Tuning of the mean nearest-neighbour distance of FeNi (P4/mmm) by shear strain between [100] and [001]

Sought is the shear strain between [100] and [001] at which FeNi (P4/mmm) has a mean nearest-neighbour distance of 2.4677 Å, within 0.0009 Å. Calculations with OFR2 in VASP are used. Results can be obtained at 0, +1.12, +2.25 and +3.38 % and at no intermediate or additional settings.

At 0 %, a value of 2.4749 Å is obtained. The opening run at the outermost setting gave too high a value. The search was accordingly continued on the only side left, with +2.25 %, for which 2.4675 Å was obtained. With this, 2.4677 Å is matched within the tolerance after two runs, and the search is closed.